The question here is which pressure brings the mean nearest-neighbour distance of PtSeS (P3m1) to 2.4384 Å, with a tolerance of 0.0008 Å. The runs were done with r2SCAN+D3(BJ) in VASP. Keep in mind that runs can be done only at 0, 1.5, 3 and 6 GPa.

At 0 GPa, the first result is 2.4451 Å. Because pressure usually brings the atoms closer together, a value that is too high calls for 3 GPa next. This run gives 2.4381 Å.

That is close enough to the target of 2.4384 Å, and the search stops. An interpolation between the runs puts the exact value of 2.4384 Å at about 2.87 GPa.